Calculations with MS2 in GPAW are used to track down the share of Br replaced by I at which the lattice parameter a of CsBr (CsCl type) comes to 4.41 Å, allowing a margin of 0.01 Å. Because runs can only be performed at 0, 25, 50, 75 and 100 %, the question comes down to choosing among these settings.

At 100 %, the opening run comes out at 4.62 Å. The search began at the edge of the range, where the result turned out too high. That narrowed the options to settings on one side only, and the following run, with 50 %, gives 4.49 Å. A linear estimate from the last two runs points to roughly 19 %, so the next run uses the nearest available setting, 25 %, and yields 4.42 Å. That falls inside the tolerance, which brings the search to a close.